For Cd2TeSe (R3m), the question is which biaxial strain in the (0001) plane gives a minimum direct gap of 0.86 eV, to within 0.01 eV. It is answered with GLLB-SC calculations in GPAW 26.7.0. Each structure had first been relaxed with PBEsol. Only the following settings can be calculated: 0, +1, +2 and +3 %.

A first run at 0 % yields 0.82 eV.

Because the opening run sat at an extreme of the range and fell short, the search can move in one direction only. +1 % is next and yields 0.86 eV. The result is close enough to the target, and no further runs are needed.